We look for a crystal among 14 crystals of space group Cm whose maximum zone-centre phonon frequency without LO shift is 357.1 cm⁻¹, to within 10.0 cm⁻¹. Each candidate is calculated in turn, using PET-OMat-S in UPET.

For each candidate, the bulk modulus is already available from earlier calculations. These values are collected in the following table.

```
candidate	bulk modulus (GPa)
Hf2NbVN4	233.42
Mg6Te5S	36.14
Al2Ga3Sb3N2	71.21
Al2GaInSb4	44.01
ZrNb3C2	178.27
Ga5InAs2P4	65.57
Sc4In3N7	179.82
CdCu4O5	95.32
In5AsP3N	61.65
AlGaInP3	71.96
Nb3CrC2N2	293.24
Al4InSb5	45.57
YAl2GaN4	147.55
ZrNb2MoN4	276.00
```

The choice of candidates follows a trend seen in earlier results for crystals of space group Cm. In these, a higher bulk modulus usually comes with a higher maximum zone-centre phonon frequency without LO shift.

1. The calculation for Al2Ga3Sb3N2 comes first. It yields 621.4 cm⁻¹.
2. The target is lower than this result. A candidate with a lower bulk modulus is therefore chosen. Mg6Te5S, at 36.14 GPa, gives 313.9 cm⁻¹.
3. From a linear estimate through the last two points, the target lies at a bulk modulus of about 41.07 GPa. Al2GaInSb4, at 44.01 GPa, comes closest and returns 299.0 cm⁻¹.
4. Al2GaInSb4 does not follow the rule of thumb. Its result lies further from the target, so other factors besides bulk modulus matter. Since the result falls short of the target, the next candidate has a higher bulk modulus. We take Ga5InAs2P4 (65.57 GPa) and find 353.9 cm⁻¹.

This crystal meets the requirement. The search ends after four runs.